Target: a band gap of 1.371 eV for NaCrO2 (C2/m), with a tolerance of 0.010 eV. The setting to vary is the pressure, and the calculations use PBEsol in VASP. The settings available for the runs are 0, 4, 8 and 12 GPa, and no others.

First setting: 0 GPa. Result: 1.440 eV. The value from the first run, made at the extreme setting, is too high. With only one direction left, we take 8 GPa next. The result is 1.296 eV. From the last two runs, a linear estimate points to 3.8 GPa. Rounding to the nearest available setting, we run at 4 GPa and obtain 1.368 eV. The result matches the target within the tolerance, so we stop here.